We're searching for the biaxial strain in the (001) plane that gives CuO (P4_2/mmc) a volume per atom of 11.7 Å³, plus or minus 0.1 Å³, by running PBE in GPAW at several settings. We can only run the calculation at a fixed set of settings, namely -1.5, 0, +1.5 and +3 %.

Our first setting is 0 %, and it gives 11.3 Å³. The current value is too low. It is known that stretching a crystal usually gives it more volume. Following that, the next setting is +1.5 %, with a result of 11.5 Å³. A straight line through the last two results hits the target at roughly +3.0 %. The nearest setting to that is +3 %, which gives 11.8 Å³. This is close enough to the target of 11.7 Å³, and we can stop.